### Which of the crystals of space group I-4 has the wanted elastic constant C12

The target is an elastic constant C12 of 190 GPa, within 7 GPa. The candidates are 13 crystals of space group I-4. They are calculated one after the other with PET-MAD-S 1.6 in UPET. We start from earlier calculations of the mean nearest-neighbour distance. The table gives it for every candidate.

\begin{tabular}{lr}
\hline
candidate & mean nearest-neighbour distance (Å) \\
\hline
NaInW2O8 & 1.884 \\
LiZnPTe4 & 2.535 \\
Sc2TaVO8 & 1.869 \\
CdGePbSe4 & 2.499 \\
MgZnSnSe4 & 2.492 \\
Al2CuAgS4 & 2.305 \\
Li2GePbSe4 & 2.507 \\
BeAg2SnS4 & 2.268 \\
AlGaAg2Se4 & 2.467 \\
ZnCu2GeSe4 & 2.409 \\
Si5PbN8 & 1.756 \\
AlPO4 & 1.564 \\
Li2AlGaTe4 & 2.661 \\
\hline
\end{tabular}

We rely on a trend seen in crystals of space group I-4. There, the elastic constant C12 is mostly lower when the mean nearest-neighbour distance is larger. The trend applies only to crystals of space group I-4. The search begins with Li2GePbSe4. The result is 24 GPa. Since the result is too low, the next choice is Si5PbN8, with a smaller mean nearest-neighbour distance of 1.756 Å. The calculation gives 193 GPa. This crystal meets the target. No further candidates are needed.